For Ag (P6_3/mmc), the share of Ag replaced by Pt was sought at which the lattice parameter a equalled 2.80 Å to within 0.01 Å. The runs used EAM in LAMMPS 22 Jul 2025. The workflow allowed runs at 0, 2.78, 6.25 and 25 % and at no other settings.

The search began at 0 %, which gave 2.89 Å. A value that was too high came from the first run, which had used the setting at the end of the range. The search therefore continued with 2.78 % on the only side left, and this run gave 2.88 Å. A straight line through the last two runs reached the target at about 25.0 %. The nearest setting available was 25 %, which gave 2.80 Å. With the result within the tolerance around the target of 2.80 Å, the search was complete after three runs.